Reaching a target effective hole mass for Ta3VO10 (Pm) by varying the pressure

To find the pressure for which the effective hole mass of Ta3VO10 (Pm) equals 2.10 mₑ within 0.01 mₑ, we run a series of WC calculations in SIESTA. The calculations are limited to a fixed set of settings, namely 0, 3, 6 and 9 GPa.

The first run, at 0 GPa, gives 2.28 mₑ. Next came 6 GPa, which gave 2.12 mₑ. It was chosen because the first run, made at the outermost setting, had produced a value that was too high, leaving only the settings on one side. We are heading in the right direction but are not there yet. A run at 9 GPa, further along, gives 2.10 mₑ. That is within the tolerance, so the search stops here.